## Searching crystals of space group P-42m for a given density

We want to find, among 12 crystals of space group P-42m, one with a density of 3.4 g/cm³ (within 0.3 g/cm³). Each candidate is calculated in turn using PBE in VASP. The mean atomic mass is already known for every candidate, as listed below.

```
candidate  mean atomic mass (u)
Be8H                        8.1
ZrSi3O8                    25.3
Be4Se3                     39.0
B3As4                      47.4
Hf4O3                     108.9
Hf4F3                     110.1
Zr2HfSe4                   96.7
In2GeO4                    52.3
ZnBe2Te5                   90.2
Ca2TiSiP4                  35.0
TiCuF4                     31.2
Y4F3                       58.9
```

To choose the next candidate, it helps that for crystals of space group P-42m a higher mean atomic mass has mostly gone with a higher density in earlier results. The first candidate, B3As4, gives 4.7 g/cm³. Too high, so the next choice is TiCuF4, whose mean atomic mass is lower at 31.2 u. The result is 2.9 g/cm³. Fitting a straight line to the last two results suggests a mean atomic mass of about 35.7 u. Among the remaining candidates, Ca2TiSiP4 (35.0 u) is nearest, and it gives 2.3 g/cm³. For Ca2TiSiP4 the result moved away from the target, which shows that the mean atomic mass alone is not a reliable guide. Since the result is too low, I moved to a crystal with a higher mean atomic mass, namely Be4Se3 (39.0 u), which gives 3.2 g/cm³. So this is the one, and the search ends after four runs.